We look for the strain along [001] under uniaxial stress that gives ZnPt6Sn (P4/mmm) a volume per atom of 15.954 Å³, within 0.006 Å³, using PET-OMat-S calculations in UPET. Runs can only be set up at the following settings: -2.4, -1.2, 0, +1.2 and +2.4 %.

Starting at 0 %, the result is 15.921 Å³. So far the result is too low, and it is known that stretching a crystal usually gives it more volume. The search therefore continues with +2.4 % and obtains 15.995 Å³. From a linear estimate based on the last two runs, the target lies near +1.1 %. The closest setting we can use is +1.2 %, giving 15.954 Å³. This result lies within the tolerance, and the search ends here.